### Targeting a prescribed band gap of CdSiGeSnO7 (P1) via the strain along [010] under uniaxial stress

Objective: the strain along [010] under uniaxial stress at which CdSiGeSnO7 (P1) has a band gap of 4.19 eV, to within 0.01 eV. Method: mBJ as implemented in VASP. Crystal structures were relaxed beforehand with r2SCAN. Calculations are available only at the following settings: -2.4, -1.2, 0, +1.2 and +2.4 %.

Starting at 0 %, the calculation returns 4.28 eV. Since the value is too high and its dependence on the setting is unknown, a second point at -2.4 % is calculated: 4.33 eV. Since the previous step increased the deviation, the next setting is +2.4 %, on the other side, with 4.20 eV. This lies within the tolerance, and the search ends.